For 10 crystals that contain zinc, the minimum direct gap is calculated with PBE+D3 in CP2K 2026.2, candidate by candidate, until one reaches 1.1 eV within 0.2 eV. A prior relaxation with PBE provided the crystal structures for these calculations.

The known mean atomic mass of the candidates is as follows.

| candidate | structure | mean atomic mass (u) |
|---|---|---|
| MgZnF4 | P-42_1m | 27.61 |
| MgZnO2 | R-3m | 30.42 |
| MgZnAl4O8 | F-43m | 23.26 |
| Cs6ZnCdBr10 | I-42m | 98.57 |
| MgZn3Te2S2 | P3m1 | 67.47 |
| ZnCdTeSe | R3m | 96.09 |
| ZnSiN2 | Pna2_1 | 30.37 |
| MgZn3O4 | P3m1 | 35.56 |
| BaZnPF | P4/nmm | 63.17 |
| K4ZnP2 | R-3m | 40.53 |

The choice of candidate follows a trend from earlier results for crystals that contain zinc: where the mean atomic mass is higher, the minimum direct gap is mostly smaller. The first candidate is ZnCdTeSe, with a minimum direct gap of 0.6 eV. The result is too low, so the next candidate has a lower mean atomic mass: MgZn3Te2S2, with 67.47 u. It gives 0.5 eV. Against expectation, MgZn3Te2S2 moves the result away from the target. Since mean atomic mass does not account for everything, the search proceeds. With the value too low, BaZnPF follows, with a lower mean atomic mass of 63.17 u. It yields 0.4 eV. Contrary to the rule of thumb, BaZnPF lies further from the target, which shows that mean atomic mass alone does not decide. The search goes on. Since the value is below the target, a crystal with a lower mean atomic mass is chosen next. This is K4ZnP2, at 40.53 u, and it gives 1.0 eV. The value meets the target 1.1 eV within the tolerance, so this crystal is the result of the search.